### Dependence of the entropy at 298 K of CaCN2 (R-3m) on share of Ca replaced by Mg

The share of Ca replaced by Mg at which the entropy at 298 K of CaCN2 (R-3m) reaches 17.76 J/(K·mol of atoms), within 0.20 J/(K·mol of atoms), is sought by calculations with PBEsol in VASP 6.6.1. No settings other than 0, 33.3, 66.7 and 100 % can be used for runs.

The first run, at 66.7 %, gives 15.50 J/(K·mol of atoms). This is too low, and one run does not show which way to go, so a second run is made at 0 %. It gives 17.71 J/(K·mol of atoms). The result is close enough to 17.76 J/(K·mol of atoms), so the search is ended. In total, two runs were made.